Which of 9 crystals of space group P-43m has a minimum direct gap of 1.315 eV, within 0.060 eV? I calculated the minimum direct gap with HSE06 in the unnamed code, one candidate at a time.

Here is the mean atomic mass of each candidate, known in advance:

```
candidate,mean atomic mass (u)
Mg3ZnTe4,81.09
Na3VTe4,78.79
Zr4PdPt3Ge4,112.26
Hf4PdPt3Ge4,141.34
ScIn3N4,55.68
VAg3Te4,110.62
Mg3CdTe4,86.97
In3BN4,51.41
Ti4PdPt3Ge4,97.80
```

Earlier results for crystals of space group P-43m show that those with a higher mean atomic mass mostly have a smaller minimum direct gap, and I used this to guide my choice.

The first candidate is Mg3ZnTe4, and its minimum direct gap comes out as 2.754 eV. Since the value is too high, I chose Zr4PdPt3Ge4, with a mean atomic mass of 112.26 u, which is higher. The result is 1.294 eV. This is the crystal I was looking for, and the search ends after two runs.